# A screen of crystals that contain iron for a chosen mean nearest-neighbour distance

We have 9 crystals that contain iron. We want one whose mean nearest-neighbour distance is 2.411 Å, give or take 0.020 Å. The mean nearest-neighbour distance comes from PBEsol calculations in VASP 6.6.1, one crystal after another.

We already have the mean atomic mass for all candidates. They are listed here.

```
candidate,structure,mean atomic mass (u)
FeCo2,R3m,58
Fe3Pd,Cu3Au type,68
Mn2FePd4Pt,Pmm2,98
BaNbFe2O6,R3,44
GaFeO3,R32,35
MnFe3CoNi,Amm2,57
Fe3Ni2,Fmmm,57
FeCo2Pd,I4/mmm,70
HfFeSe,half-Heusler,104
```

For crystals that contain iron, a higher mean atomic mass mostly means a larger mean nearest-neighbour distance. We use this to choose the next candidate.

We calculate Mn2FePd4Pt first. It gives 2.652 Å. Too high. We move to a lower mean atomic mass and pick FeCo2Pd, whose mean atomic mass is 70 u. This gives 2.554 Å. This is too high. So the next crystal should have a lower mean atomic mass. We take MnFe3CoNi, with mean atomic mass 57 u. It gives 2.399 Å. So this is the crystal we were looking for.